**Finding the biaxial strain in the (0001) plane that gives TiMnO3 (R-3) a desired density**

We ask at which biaxial strain in the (0001) plane the density of TiMnO3 (R-3) reaches 4.89 g/cm³, within 0.01 g/cm³, and answer this with r2SCAN calculations in VASP. Runs are available at -4.5, -3, -1.5 and 0 % and at no other settings.

A first run at 0 % returns 4.65 g/cm³. The value so far is too low. Since stretching a crystal usually lowers its density, the next run moved to -1.5 %, which gave 4.73 g/cm³. Following a straight line through the two most recent runs, we expect the target around -4.5 %. At -4.5 %, the nearest available setting, we obtain 4.89 g/cm³. That result lies within the tolerance, and no further runs were needed. The search took three runs in total.